## Which pressure gives RbScHf2O6 (Amm2) the wanted lattice parameter c

The aim is to find the pressure at which the lattice parameter c of RbScHf2O6 (Amm2) comes to 5.907 Å, within 0.008 Å, using PET-OMat-S calculations in UPET 0.3.1. Calculations can be carried out only at the following settings: 0, 2.5, 5 and 7.5 GPa.

The search starts at 0 GPa, which gives 6.019 Å. Because pressure usually shortens the lattice parameters, a value that is too high indicates which side to search next. The choice is 5 GPa, giving 5.923 Å. The last step went the right way but not far enough, so the next run is at 7.5 GPa, further on. It gives 5.882 Å. Since 5 GPa and 7.5 GPa are adjacent settings whose results enclose the target of 5.907 Å, no further setting can be tried, and neither result is within the tolerance. The closest value is 5.923 Å, from 5 GPa. By linear interpolation, the target would be reached at about 6.0 GPa.